Screening crystals that contain germanium by lattice thermal conductivity at 300 K

One at a time, 15 crystals that contain germanium are calculated with PBEsol in the unnamed code until one has a lattice thermal conductivity at 300 K of 27 W/(m K), within 2 W/(m K).

Values of Debye temperature for the candidates come from earlier calculations and are given below.

```
candidate	structure	elastic Debye temperature (K)
Ge11Pb3	R3m	233.9
ZnCu2GeSe4	I-4	274.5
CuGeAsS	R3m	326.1
Si7Ge	P-43m	565.2
Mg3ZnGe2O8	R-3m	667.2
Cu2GeTe3	Imm2	219.5
CdGeAs2	I-42d	258.2
SiGe5N8	R-3m	830.5
CuGeAsSe	R3m	268.8
Si3GeO8	C2/m	1018.7
ZrHfGe2O8	I-4	549.3
HfGe2SnO8	I-4	481.9
Si3Ge3N8	R-3m	979.6
SiGeSn2O8	Cmmm	658.5
GeO2	Pbcn	727.8
```

Among crystals that contain germanium, a higher Debye temperature has mostly gone with a higher lattice thermal conductivity at 300 K in earlier results. The search uses this as a guide, within crystals that contain germanium. The search starts with ZrHfGe2O8, whose lattice thermal conductivity at 300 K comes out at 10 W/(m K). Since the value is too low, SiGe5N8 is chosen for its higher Debye temperature of 830.5 K. Its result is 48 W/(m K). On a linear estimate the target needs a Debye temperature of about 675.1 K. Among the remaining candidates, Mg3ZnGe2O8 is closest at 667.2 K. Its result is 17 W/(m K). Joining the last two points with a straight line gives a Debye temperature near 719.9 K. GeO2, with 727.8 K, is nearest among the rest and gives 26 W/(m K). That result meets the target of 27 W/(m K), and the search stops after four runs.